Screening crystals that contain magnesium for a target band gap

The target is a band gap of 3.45 eV, within 0.10 eV. There are 13 crystals that contain magnesium to choose from. Each is calculated in turn with r2SCAN+D3(BJ)-ATM in the unnamed plane-wave code.

We start from known values of the formation energy. Earlier calculations give them for all candidates, as listed below.

<table>
<tr><th>candidate</th><th>formation energy (eV/atom)</th></tr>
<tr><td>MgTe (rock salt)</td><td>-1.00</td></tr>
<tr><td>CaMg2ZnCd2S6 (Cm)</td><td>-1.37</td></tr>
<tr><td>Mg3Zn2O5 (I4/mmm)</td><td>-2.44</td></tr>
<tr><td>MgTiO3 (P4mm)</td><td>-3.01</td></tr>
<tr><td>La6MgAl (P4/mmm)</td><td>-0.13</td></tr>
<tr><td>Mg2Zn3CdO6 (P31m)</td><td>-1.98</td></tr>
<tr><td>SrMgO2 (P4/mmm)</td><td>-2.63</td></tr>
<tr><td>Mg3CdTe4 (P-4m2)</td><td>-0.91</td></tr>
<tr><td>MgZrTiO5 (Cmc2_1)</td><td>-3.40</td></tr>
<tr><td>Mg4VO5 (I4/m)</td><td>-2.85</td></tr>
<tr><td>MgGeAs2 (I-42d)</td><td>-0.35</td></tr>
<tr><td>MgZn2O3 (P3m1)</td><td>-2.05</td></tr>
<tr><td>MgZnSe2 (Pmc2_1)</td><td>-1.13</td></tr>
</table>

For crystals that contain magnesium, earlier results link the formation energy and the band gap. A higher formation energy mostly means a smaller band gap. The choice of candidates follows this rule.

The first candidate is Mg4VO5. Its band gap comes out at 1.56 eV. This is under the target. Next is MgZrTiO5, with a lower formation energy of -3.40 eV/atom. The result is 3.75 eV. A straight line through the last two results puts the target at a formation energy of about -3.32 eV/atom. Of the candidates left, MgTiO3 comes nearest, with -3.01 eV/atom. It gives 3.41 eV. The value fits the target within the tolerance. The search ends after three runs.